## Control of volume per atom in PbTe (NiAs type) by biaxial strain in the (001) plane

For PbTe (NiAs type), the biaxial strain in the (001) plane is sought at which the volume per atom equals 33.577 Å³ to within 0.090 Å³. Each run uses OFR2 in VASP. Calculations are available only at -4.5, -3, -1.5 and 0 %.

The search begins at 0 %, with a result of 34.116 Å³.

It is known that stretching a crystal usually gives it more volume. With the value so far too high, the search moves to −3 %, which yields 32.991 Å³.

From a linear estimate through the last two points, the target lies at about −1.4 %. The run at the nearest available setting, −1.5 %, gives 33.553 Å³.

This meets the target of 33.577 Å³ within the tolerance, and no further runs are needed.